Here is the question. Which of these 15 crystals that contain indium has an effective electron mass of 0.45 mₑ, within 0.02 mₑ? We calculate the effective electron mass one candidate at a time, with GLLB-SC in GPAW. The structures were relaxed beforehand. That was done with PBEsol.

From earlier calculations, we already know the band gap of each candidate. Here they are.

| candidate | structure | band gap (eV) |
|---|---|---|
| Ga3InAs2P2 | Pmm2 | 1.30 |
| In3BP4 | P-43m | 1.02 |
| Al2InBN4 | P-42m | 3.40 |
| AlInAs2 | I-42d | 1.66 |
| AlInS3 | R3c | 3.28 |
| AlGaIn2N4 | Cm | 1.44 |
| InBO3 | R-3c | 5.29 |
| InAlSb2 | I-42d | 1.30 |
| YSc2In2N5 | Immm | 2.84 |
| Ga5InN6 | Cm | 2.36 |
| AlGa2InAs4 | P-4m2 | 1.00 |
| LiInO2 | I4_1/amd | 3.80 |
| Ga3InP4 | Cm | 2.11 |
| InI | Cmcm | 1.58 |
| AlInCdTe4 | I-4 | 2.02 |

Earlier results for crystals that contain indium show a trend. Those with a larger band gap mostly have a larger effective electron mass. We use this to guide the choice.

The search begins with InAlSb2. Its effective electron mass is 0.06 mₑ. Below target. We go to LiInO2, with its larger band gap of 3.80 eV, and get 0.35 mₑ. The value is below the target. Next comes a crystal with a larger band gap: InBO3, at 5.29 eV. Its result is 0.46 mₑ. This is close enough to 0.45 mₑ. So this crystal is the one we wanted.